Which of 13 crystals with the rock-salt structure has an elastic constant C12 of 48.2 GPa, within 5.0 GPa? Candidates are calculated one at a time with r2SCAN in the unnamed plane-wave code. Earlier calculations give the mean nearest-neighbour distance of each candidate:

\begin{tabular}{lr}
\hline
candidate & mean nearest-neighbour distance (Å) \\
\hline
CdTe & 3.04 \\
TiP & 2.49 \\
ScSe & 2.73 \\
LaBi & 3.33 \\
TaC & 2.23 \\
ZnTe & 2.86 \\
PaN & 2.47 \\
YSb & 3.10 \\
LaS & 2.94 \\
ZrC & 2.36 \\
ZnO & 2.13 \\
CeS & 2.84 \\
TlI & 3.53 \\
\hline
\end{tabular}

Within crystals with the rock-salt structure, candidates with a larger mean nearest-neighbour distance have mostly shown a lower elastic constant C12 in earlier results, which directs the selection.

First, CeS is calculated. Its elastic constant C12 is 14.6 GPa. Too low. A candidate with a smaller mean nearest-neighbour distance is next, TiP (2.49 Å), which gives 45.6 GPa. This is the crystal being looked for. The search ends after two runs.